Selecting among crystals that contain indium by mean nearest-neighbour distance

Which of 9 crystals that contain indium has a mean nearest-neighbour distance of 2.5650 Å, within 0.0400 Å? The mean nearest-neighbour distance is calculated with optB88-vdW in CP2K, one candidate at a time.

For each candidate, the mean atomic mass is known in advance:

```
candidate    structure  mean atomic mass (u)
AlGaIn2Sb4          Pm                101.67
Al3Ga2InP6        P3m1                 43.42
AlGaIn2As4          Pm                 78.25
InSnPBr            R3m                 86.10
AlGaIn2P4           Pm                 56.28
YIn3        Cu3Au type                108.34
AlGaIn2N4           Pm                 47.80
GaIn3As3P         Pmm2                 83.74
InGaZnO4           R3m                 44.85
```

Among crystals that contain indium, a higher mean atomic mass has mostly gone with a larger mean nearest-neighbour distance in earlier results. The search uses this to pick the next candidate.

The first candidate is AlGaIn2N4, with a mean nearest-neighbour distance of 1.9940 Å.

The result falls short of the target. InSnPBr, whose mean atomic mass is higher at 86.10 u, follows and gives 2.8916 Å.

The last two results, joined by a straight line, point to a mean atomic mass of about 72.16 u. AlGaIn2As4, at 78.25 u, is the closest left and gives 2.5424 Å.

This crystal satisfies the target, and no further candidates are needed.